The goal is the pressure that brings the volume per atom of Ir2Si (P6_3/mmc) to 13.15 Å³, within 0.04 Å³. We calculate with LDA in SIESTA 5.4.2. A run is possible at 0, 5, 10 and 20 GPa, and at no setting in between or beyond.

The search begins at 0 GPa, which gives 13.34 Å³. The value so far is too high. Since pressure lowers the volume per atom, the search moves to 5 GPa, which gives 13.15 Å³. The result is close enough to the target, and no further run is needed.